# Finding the share of Br replaced by Cl that gives CsSnBr3 (Pnma) its target band gap

We want the share of Br replaced by Cl at which the band gap of CsSnBr3 (Pnma) comes to 3.583 eV, give or take 0.040 eV. Calculations with HSE06 in the unnamed code should tell us. The settings available for runs are 0, 16.7, 58.3, 91.7 and 100 %, and only those.

Starting point: 91.7 %, which gives 3.805 eV. That is too high, and one run does not show which way to move, so the second run goes at 16.7 %. It gives 3.248 eV. The straight line through the two most recent runs hits the target around 61.8 %. At 58.3 %, the nearest available setting, we get 3.607 eV. That result is within the tolerance, which wraps up the search after three runs.